At which strain along [100] under uniaxial stress does the volume per atom of Ba2HfTiO6 (P4/mmm) come to 13.97 Å³, within 0.01 Å³? Calculations with MACE-MPA-0, carried out in MACE 0.3.16, are used to answer this. A run may be performed at each of the settings -2.25, -1.5, -0.75 and 0 %, but at no other setting.

Starting at 0 %, the calculation gives 14.02 Å³. It is known that stretching a crystal usually gives it more volume. As the value so far is too high, the next setting lies on the side this indicates, and the run at −1.5 % gives 13.92 Å³. Taking the last two runs and assuming a straight line, the target is expected near −0.75 %. The nearest possible setting is −0.75 %, and it gives 13.97 Å³. This is within the tolerance, and the search ends here.